I looked for the strain along [100] under uniaxial stress that brings the density of Pd4SiGe3 (I4mm) to 8.97 g/cm³, within 0.01 g/cm³, using PBE in VASP 6.6.1. The calculations can only be done at -2.4, -1.6, -0.8 and 0 %. Any answer has to come from that set.

Starting at 0 %, the result is 8.86 g/cm³. The value so far is too low. Since stretching a crystal usually lowers its density, the next setting to try is -1.6 %, which gave 8.94 g/cm³. Drawing a straight line through the last two results puts the target at roughly -2.20 %. The closest available setting, -2.4 %, gives 8.97 g/cm³. That's within the tolerance, so the search is done.

Below is the full list of runs, in the same order as they were carried out.

```
strain (%)  density (g/cm³)
0                      8.86
-1.6                   8.94
-2.4                   8.97
```